We want the strain along [100] under uniaxial stress at which Zn3HgSe2S2 (Cm) has a minimum direct gap of 0.757 eV, to within 0.007 eV. The runs below use vdW-DF in SIESTA. The structures used here were first relaxed with r2SCAN. The tabulated values were then calculated on those fixed structures. Keep in mind that the calculations are available at -1.5, -0.75, 0, +0.75 and +1.5 % and at no other settings.

A first calculation at −1.5 % returns 0.790 eV. Starting from an extreme setting, the first result was too high. Settings on that side are exhausted by definition, so we move inward to 0 %. The result there is 0.730 eV. A linear estimate from the last two runs puts the target near −0.68 %. We run at −0.75 %, the closest available setting, and get 0.760 eV. This falls inside the tolerance, so no further runs are needed. In total the search took three runs.

The following table gives each run in turn, in the same order as they were made.

| strain (%) | minimum direct gap (eV) |
|---|---|
| −1.5 | 0.790 |
| 0 | 0.730 |
| −0.75 | 0.760 |